### Screening crystals of space group Imm2 for a target effective electron mass

The task is to find, among 9 crystals of space group Imm2, a crystal whose effective electron mass is 1.154 mₑ, with a tolerance of 0.040 mₑ. Each candidate is calculated in turn using PBEsol in Quantum ESPRESSO 7.5. Each candidate's band gap, known from earlier work of this kind, is given in the table that follows.

```json
[
  {"candidate": "MnCd2S3", "band gap (eV)": 0.407},
  {"candidate": "ZrHfTi2O8", "band gap (eV)": 2.373},
  {"candidate": "Ti2SiGeO8", "band gap (eV)": 1.414},
  {"candidate": "AlGa4As4P", "band gap (eV)": 0.888},
  {"candidate": "TiSi2GeO8", "band gap (eV)": 1.782},
  {"candidate": "Ga2BP3", "band gap (eV)": 0.664},
  {"candidate": "Sc3AlN4", "band gap (eV)": 0.797},
  {"candidate": "Zr2SiGeO8", "band gap (eV)": 2.334},
  {"candidate": "Hf2SiGeO8", "band gap (eV)": 2.425}
]
```

Since earlier results for crystals of space group Imm2 show the effective electron mass mostly to be larger when the band gap is larger, the candidates are chosen with this in mind.

The search begins with TiSi2GeO8, for which the calculation gives 1.346 mₑ. Since the value exceeds the target, the next candidate should have a smaller band gap. This is Ti2SiGeO8, at 1.414 eV, which yields 1.167 mₑ. This crystal is therefore the one we were looking for, and no further candidates need checking.